## Volume per atom of MgCd3TeSe3 (P3m1) tuned by strain along [11-20] under uniaxial stress

Goal: a volume per atom of 29.14 Å³ (within 0.01 Å³) for MgCd3TeSe3 (P3m1), to be reached by adjusting the strain along [11-20] under uniaxial stress. All runs used PBEsol in GPAW. We could run the calculations at 0, +0.5, +1 and +1.5 %, and at no other settings.

Run 1 was made at +0.5 % and gave 29.18 Å³. Result too high. Because stretching a crystal usually gives it more volume, the search moved to 0 %, which returned 29.14 Å³. That met the target within the tolerance. The search was closed after two runs.